For Pb3TeSe2 (C2/m), which share of Se replaced by As brings the distance to the site's neighbours to 2.9504 Å? We accept a result within 0.0010 Å. Calculations are done with LDA, using the unnamed code. The setting is limited to a fixed set. It can take 0, 8.33, 12.5 and 25 %, and nothing in between.

First run: 25 %. Result: 2.9455 Å. As the first run was made at an end of the range and fell short, there is just one direction left to explore. Trying 8.33 % gives 2.9507 Å. Close enough. The search stops after two runs. For exactly 2.9504 Å, interpolation gives a setting of about 9.29 %.